The question is which share of Au replaced by W brings the mean nearest-neighbour distance of Au (bcc) to 2.82 Å, within 0.01 Å. Calculations with PBE in Quantum ESPRESSO answer it. The set of possible settings is limited to 0, 25, 50, 75 and 100 %.

Run one is at 75 %. It gives 2.78 Å.

This undershoots the target. A second setting, 50 %, tests the direction. The result is 2.80 Å.

The linear estimate from the last two runs is about 25 %. The closest setting on offer is 25 %. The result is 2.82 Å.

This is close enough to 2.82 Å. The search is complete.